This section determines the biaxial strain in the (010) plane at which CdHg3O4 (Pm) has a density of 10.761 g/cm³, to within 0.020 g/cm³, using HSE06+D3(BJ) calculations in the unnamed code. Only a fixed set of settings could be run, namely -2, -1, 0, +1 and +2 %.

The first run, at 0 %, gave 10.624 g/cm³. The last result was too low, and because stretching a crystal usually lowers its density, the following run used −1 %. It returned 10.715 g/cm³. Since the value moved toward the target but fell short, I went further, to −2 %, and obtained 10.809 g/cm³. This search found no suitable setting. For the neighbouring settings −2 % and −1 %, the results lie on either side of 10.761 g/cm³, each outside the tolerance. I take −1 %, at 10.715 g/cm³, as the closest, and linear interpolation suggests about −1.5 %.